# Tuning the maximum zone-centre phonon frequency without LO shift of In3As2P (I-4m2) by biaxial strain in the (001) plane

Using tblite 0.8.0 with GFN1-xTB, I determine at which biaxial strain in the (001) plane the maximum zone-centre phonon frequency without LO shift of In3As2P (I-4m2) is 339.1 cm⁻¹, to within 1.0 cm⁻¹. The set of settings I can compute is fixed to -1.5, 0, +1.5 and +3 %, and no other setting can be checked.

My first calculation is at 0 %, with a result of 331.0 cm⁻¹. Too low so far. Since a single point does not tell me the direction, I run at +1.5 % as well and obtain 322.7 cm⁻¹. Drawing a straight line through the last two runs puts the target at roughly −1.5 %. I take −1.5 %, the nearest available, and get 339.7 cm⁻¹. That meets the target of 339.1 cm⁻¹ within the tolerance, and the search ends after three runs.